### The pressure at which Sc2SeO2 (I4/mmm) reaches the wanted lattice parameter c

Our aim was to tune the pressure until the lattice parameter c of Sc2SeO2 (I4/mmm) came within 0.020 Å of 10.891 Å. All runs were done in VASP 6.6.1 with PBEsol. The calculations could be done at 0, 3, 6 and 9 GPa only.

At 0 GPa, the result is 11.235 Å.

So far the value is too high. We know that pressure usually shortens the lattice parameters, so the next step was 6 GPa, which gave 10.987 Å.

From a straight line through the last two runs we expect the target at about 8.3 GPa. The nearest setting is 9 GPa, giving 10.882 Å.

That is within the tolerance, so the search stops here.